Which biaxial strain in the (001) plane brings the strain normal to the plane of BN (zinc blende) to -0.8 %? We accept anything within 0.1 %. To find out, we run BLYP in VASP 6.6.1. Nothing between the listed points is computed. The available settings are -2, -1, +1 and +2 %.

First try: -2 %. That gives 0.8 %. The value came out too high. What we know is that a crystal that is stretched in a plane usually gets thinner across it. So +1 % is the sensible next step. It gives -0.4 %. Draw a straight line through the last two runs. It hits the target at about +2.0 %. The nearest setting we can use is +2 %, and it gives -0.8 %. That is close enough to the target. The search took three runs.